Target: a c-axis product of resistivity and mean free path of 3.857 ×10⁻¹⁶ Ω m² for Nb (bcc), tolerance 0.004 ×10⁻¹⁶ Ω m². Variable: biaxial strain in the (001) plane. Calculations: PBE in FLEUR MaX-R8.1. The crystal structures were relaxed beforehand with a different method, PBEsol. The set of permitted settings is -1.5, -0.75, +0.75 and +1.5 %. Runs outside this set are not possible.

A first calculation at +1.5 % returns 3.761 ×10⁻¹⁶ Ω m². The extreme setting used first gave a value below the target, so the search continues on one side only, with -0.75 %. The result is 3.857 ×10⁻¹⁶ Ω m². The target of 3.857 ×10⁻¹⁶ Ω m² is met within tolerance, and the search stops here.